The shear modulus of MgAl2O4 (spinel) should come to 75.4 GPa, within 1.0 GPa. I search over the share of Al replaced by Ga, with SevenNet-l3i5 in SevenNet. The available settings are 0, 25, 50, 75 and 100 %, and nothing in between.

Starting point 100 %. Result: 70.4 GPa. Since the first run sat at an extreme setting and gave too low a value, only one direction is left to search. The next run used 50 %. It gave 81.5 GPa. From a straight line through the last two runs: about 77 %. Next run at 75 %, the closest I can use. Result: 75.4 GPa. That meets the target: 75 %, with 75.4 GPa.